For Al2Ru (Fddd), I want to know at which biaxial strain in the (001) plane the density equals 6.43 g/cm³ to within 0.02 g/cm³. I run VASP 6.6.1 with r2SCAN at a series of settings to find out. For this question I am limited to the settings -2, -1, 0, +1 and +2 %, and I cannot place runs between them.

My first calculation was at 0 %. The result is 6.25 g/cm³. The value so far was too low. Since stretching a crystal usually lowers its density, I moved to -1 %, on the side this points to, and obtained 6.35 g/cm³.

A straight line through the last two runs reaches the target at about -1.8 %. The nearest available setting is -2 %, which gives 6.44 g/cm³. That is close enough to the target of 6.43 g/cm³, and the search ends here.